Notes on biaxial strain in the (010) plane and the target density of SiGe11 (Cm)

The density of SiGe11 (Cm) should come to 5.16 g/cm³ (tolerance 0.01 g/cm³). The biaxial strain in the (010) plane is varied, and each setting is calculated with PET-OMAD-S in UPET 0.3.1. The available settings are -1, -0.5, 0, +0.5 and +1 %, and no others can be run.

The first setting tried is 0 %, which gives 5.08 g/cm³. So far the value is too low. Known from physics: stretching a crystal usually lowers its density. Next run uses -0.5 % and gives 5.12 g/cm³. On a linear estimate the target lies at about -1.00 %. The closest setting that can be run is -1 %: 5.16 g/cm³. Close enough to 5.16 g/cm³. Stopped after three runs.